At which biaxial strain in the (001) plane the mean nearest-neighbour distance of Si (diamond) comes to 2.3471 Å, within 0.0020 Å, is settled here by calculations with SCC-DFTB in DFTB+. Within this work, runs are possible at -2, -1, 0, +1 and +2 % and at no other settings.

Starting at 0 %, the calculation gives 2.3640 Å.

It is known that stretching a crystal usually moves its atoms apart. With the present value too high, the next run therefore uses −2 %, which yields 2.3463 Å. With this value inside the tolerance, the search is complete after two runs.